Searching among crystals of space group P3m1 for a given mean nearest-neighbour distance

Which of 9 crystals of space group P3m1 has a mean nearest-neighbour distance of 2.783 Å, to within 0.030 Å? To answer this, the mean nearest-neighbour distance is calculated for one candidate at a time, with r2SCAN in the unnamed code. For each candidate we already know the mean atomic mass, as listed below.

```
candidate,mean atomic mass (u)
CdPbTeSe,131.55
BSbP2,48.63
Ti2SiPbO8,38.25
CuRh,83.23
Ge7Sn,78.39
YGa2BN4,36.90
TiSn3O8,44.33
YSc3Ga2N6,37.27
Ga6AsP5,54.01
```

Within crystals of space group P3m1, earlier calculations suggest that a higher mean atomic mass usually comes with a larger mean nearest-neighbour distance. That tendency guides which candidate is tried next.

For the first candidate, CuRh, the mean nearest-neighbour distance comes out at 2.571 Å.

The result is below the target. We therefore move to a higher mean atomic mass and take CdPbTeSe (131.55 u), which gives 2.781 Å.

That matches the target, 2.783 Å, and the search ends here.